Adjusting the biaxial strain in the (001) plane to reach a wanted in-plane stress in Fe3Ni (C2/m)

Exercise: find the biaxial strain in the (001) plane for which the in-plane stress of Fe3Ni (C2/m) equals -1.9 GPa to within 0.1 GPa. We use SevenNet-0, as implemented in SevenNet. The calculations are limited to the settings -1.6, -0.8, +0.8 and +1.6 %.

Start with a run at +0.8 %. This gives 0.5 GPa.

The value so far is too high. We know that more stretching needs more tensile stress. This tells us which side to search. The next setting is -0.8 %, and it gives -0.9 GPa.

The linear estimate is -1.94 %. Of the available settings, -1.6 % is nearest. It yields -1.9 GPa.

This lies within the tolerance, so we are done.